**Screening crystals that contain tantalum for a specified volume per atom**

Which of 8 crystals that contain tantalum has a volume per atom of 13.4 Å³, within 0.2 Å³? To find out, the volume per atom was calculated for one candidate after another with r2SCAN in GPAW 26.7.0.

The table below gives the mean atomic mass of every candidate, which was known beforehand.

| candidate | structure | mean atomic mass (u) |
|---|---|---|
| Ta6SiGe | Pm-3 | 148.3 |
| TaNb2N3 | P-3m1 | 68.1 |
| TaMoN2 | P6_3/mmc | 76.2 |
| TaSi2 | Fddd | 79.0 |
| Hf2TaVSi4 | Pmmm | 87.7 |
| Ta3Fe | Fm-3m | 149.7 |
| HfTaC | P3m1 | 123.8 |
| ScTaPb2O6 | P4/mmm | 73.6 |

The choice of candidates was guided by earlier results for crystals that contain tantalum, in which a higher mean atomic mass is mostly accompanied by a larger volume per atom.

The calculation for Ta6SiGe, the first candidate, gives 16.9 Å³.

The value is above the target, so the next candidate has a lower mean atomic mass. This is Hf2TaVSi4 (87.7 u), which gives 15.9 Å³.

Since the result is too high, I moved to ScTaPb2O6, whose mean atomic mass is lower at 73.6 u, and this gives 13.4 Å³.

The result is within the tolerance of the target, which means this is the crystal being looked for. The search took three runs.